# Al (P6_3/mmc): finding the biaxial strain in the (0001) plane that gives a chosen volume per atom

At what biaxial strain in the (0001) plane does the volume per atom of Al (P6_3/mmc) reach 16.95 Å³, within 0.03 Å³? Calculations with MEAM in LAMMPS answer this question. The available runs are limited to 0, +1, +2 and +3 %.

At +1 %, the calculation yields 16.79 Å³. The current value is too low. Since stretching a crystal usually gives it more volume, the setting should move accordingly. The next run uses +3 %. Its value is 17.15 Å³.

A linear estimate from the last two runs puts the target near +1.9 %. We run at +2 %, the closest available setting, and obtain 16.97 Å³. This meets the target of 16.95 Å³ within the tolerance. The search stops after three runs.